### Screening crystals that contain phosphorus for a given Debye temperature

Search over 13 crystals that contain phosphorus for a Debye temperature of 459.35 K, within 10.00 K. Method: MACE-MPA-0. Program: MACE. One candidate per run. Candidates and their known mean atomic mass:

| candidate | structure | mean atomic mass (u) |
|---|---|---|
| Ga6PN5 | P31m | 43.28 |
| AlGaIn6P8 | Pm | 64.59 |
| GaPO4 | I-4 | 27.45 |
| MgGePN | P3m1 | 35.48 |
| Ga2In4As5P | Cm | 83.69 |
| InB3P4 | P-4m2 | 33.89 |
| Y2PTe2Se | P-3m1 | 90.49 |
| AlGa3Sb2P2 | Amm2 | 67.70 |
| SrHgPI | Pmm2 | 111.52 |
| ZrTaPC | P4/mmm | 78.79 |
| Ga3BP2N2 | P-4m2 | 38.74 |
| In3As2P | Pmm2 | 87.55 |
| AlB2PN2 | I-4m2 | 17.93 |

For crystals that contain phosphorus, earlier results indicate that the Debye temperature is mostly lower where the mean atomic mass is higher. The search uses this to decide which candidate to try.

First candidate: SrHgPI, with 154.70 K. Too low. Next is a crystal with a lower mean atomic mass, AlGaIn6P8 at 64.59 u. Result: 305.58 K. The result is below the target. Ga3BP2N2 has a lower mean atomic mass (38.74 u) and is tried next. It gives 460.03 K. This is the crystal searched for. The search ends.